**Crystals that contain cerium: selection by volume per atom**

The 12 crystals that contain cerium considered here are calculated one at a time with PBE in the unnamed plane-wave code, until one gives a volume per atom of 22.8 Å³ within 0.4 Å³. For all candidates the mean atomic mass is available in advance:

```
candidate             mean atomic mass (u)
CeSeO (half-Heusler)                  78.4
CeSiO4 (I4_1/amd)                     38.7
CeO2 (rutile)                         57.4
Ce2ZrZnO6 (Fm-3m)                     53.3
Ce2TaPO8 (Cm)                         51.7
CeMgBiSb (P4/nmm)                    123.8
Ce2ZrCoO6 (Fm-3m)                     52.6
CePd2P2 (I4/mmm)                      83.0
CeCu2Ge2 (I4/mmm)                     82.5
CeZnAgAs2 (P3m1)                      92.6
CeS (rock salt)                       86.1
CeSnO4 (I4_1/amd)                     53.8
```

For crystals that contain cerium, earlier calculations indicate that the volume per atom is mostly larger where the mean atomic mass is higher. The selection of candidates follows this trend.

CeO2 is taken first. Its volume per atom is 16.0 Å³.

The value lies below the target, so CeZnAgAs2, whose mean atomic mass of 92.6 u is higher, is calculated next, giving 22.4 Å³.

With the target of 22.8 Å³ met within the tolerance, the search ends here, after two runs, with this crystal.